The problem is to find which of 11 crystals that contain lead has a minimum direct gap of 0.814 eV, within 0.100 eV. The minimum direct gap is calculated with SCAN in VASP 6.6.1, for one candidate at a time. The geometries were not optimized anew: they had been relaxed beforehand with r2SCAN.

For all candidates, the mean atomic mass is known in advance. The values are as follows.

```
candidate     structure  mean atomic mass (u)
Sr2PbO4            Pbam                    64
CaTi2PbO6         I-42m                    44
Sn8Pb2Te5Se5         Cm                   120
Ti2SnPb3O9           Cm                    65
SiGePbO6             P2                    45
HfAg2PbO4         P-6m2                    83
Pb4Te3Se           C2/m                   161
CdPbTeS             R3m                   120
GePb3Se4         P4/mmm                   126
CaHf2PbO6         I-42m                    70
ZrTiPb2O6          I4mm                    65
```

Among crystals that contain lead, a higher mean atomic mass has mostly gone together with a smaller minimum direct gap in earlier results. We use this tendency to choose among the candidates. The first candidate is CaHf2PbO6. Its minimum direct gap comes out as 3.758 eV. Since the value is too high, the next candidate should have a higher mean atomic mass. We choose Pb4Te3Se (161 u), which gives 0.878 eV. This crystal is therefore the one sought, and the search ends here.